## Selecting from crystals that contain lutetium by maximum atomic spin moment

Which of 11 crystals that contain lutetium has a maximum atomic spin moment of 4.3 μB, within 0.2 μB? The maximum atomic spin moment is calculated for one candidate at a time with PBEsol in VASP. Values of the volume per atom are already available for all candidates from earlier calculations and are summarized in the following table.

```
candidate	structure	volume per atom (Å³)
TbLuTe2	R-3m	27.601
GdLuO3	P3m1	13.030
LuFe2Pb2	I4/mmm	20.363
SmLuCl6	P-6	23.095
Lu2TiNbO7	Cm	14.581
LuScNiO4	I4mm	10.662
EuLuV2Se8	I-4m2	26.999
LuYFe4	F-43m	14.706
LuMnRh2	Heusler	15.602
LuTiAl2O6	P4/mmm	9.529
CaLu2FeO6	R-3	11.948
```

In crystals that contain lutetium, as earlier results show, those with a larger volume per atom mostly also have a larger maximum atomic spin moment. The search is directed accordingly. For TbLuTe2, the first candidate, the maximum atomic spin moment comes out as 5.5 μB. With the result above the target, we continue with SmLuCl6, whose volume per atom is smaller at 23.095 Å³. It gives 5.1 μB. From the last two results, a linear estimate suggests a volume per atom of about 14.083 Å³. We therefore calculate Lu2TiNbO7, whose volume per atom of 14.581 Å³ is the closest left, and obtain 0.4 μB. A straight line through the last two results puts the target at a volume per atom of about 21.646 Å³. Of the crystals left, LuFe2Pb2 comes nearest, with 20.363 Å³, and gives 2.4 μB. The search ends here without a match for the target of 4.3 μB. The results obtained so far, read alongside the guiding rule, indicate that the wanted crystal should have a volume per atom between 20.363 Å³ and 23.095 Å³. No candidate that remains untried has a volume per atom in this interval. Of the crystals computed, SmLuCl6 came closest, with a value of 5.1 μB.